At which biaxial strain in the (0001) plane does the basal-plane product of resistivity and mean free path of WC (WC type) reach 22.34 ×10⁻¹⁶ Ω m², within 0.20 ×10⁻¹⁶ Ω m²? This is answered with PBE calculations in VASP. The calculations are limited to 0, +1, +2 and +3 %, and no other settings are possible.

Starting at +3 %, the value comes out as 21.38 ×10⁻¹⁶ Ω m². First run: extreme setting, value too low. Only the settings on one side remain, so +1 % comes next. Result: 23.75 ×10⁻¹⁶ Ω m². A linear estimate through the two latest runs points to about +2.2 %. Taking the nearest setting, +2 %, we obtain 22.38 ×10⁻¹⁶ Ω m². This is within the tolerance, so the search stops here.